# The biaxial strain in the (0001) plane that gives Fe5Si3 (P6_3/mcm) a chosen maximum atomic spin moment

This search looks for the biaxial strain in the (0001) plane that brings the maximum atomic spin moment of Fe5Si3 (P6_3/mcm) to 2.13 μB. A deviation of up to 0.01 μB is accepted. All runs use r2SCAN in VASP 6.6.1. All calculations start from structures that PBEsol had already relaxed. Only the settings -3.6, -2.4, -1.2 and 0 % were available for the runs.

We begin at 0 %. The result is 2.16 μB. Since the first setting lies at one end of the range, a result that is too high leaves only one side open. The search moves to −2.4 %. This run gives 2.11 μB. By a linear estimate, the target lies at roughly −1.4 %. The run is made at −1.2 %, the nearest available setting. It returns 2.13 μB. The result falls within the tolerance. In total, the search took three runs.

The table below lists all runs described above, in the order in which they were made.

```json
[
  {"strain (%)": 0, "max. spin moment of an atom (μB)": 2.16},
  {"strain (%)": -2.4, "max. spin moment of an atom (μB)": 2.11},
  {"strain (%)": -1.2, "max. spin moment of an atom (μB)": 2.13}
]
```